Goal: a mean nearest-neighbour distance of 2.009 Å for Mn3TeO6 (R-3), within 0.001 Å, set by biaxial strain in the (0001) plane. All runs are PBE calculations in VASP 6.6.1. The answer must come from runs at -2, -1, 0, +1 and +2 %, since these are the only settings that can be computed.

Starting at +1 % gives 2.012 Å. The current value is too high, and stretching a crystal usually moves its atoms apart. The search therefore moves to 0 %. The result there is 2.011 Å. A straight line through the last two runs reaches the target near -2.0 %. The nearest available setting, -2 %, gives 2.005 Å. From a straight line through the last two points, the target lies near -0.7 %. At -1 %, the nearest setting, the result is 2.009 Å. This is close enough to 2.009 Å. The search is complete.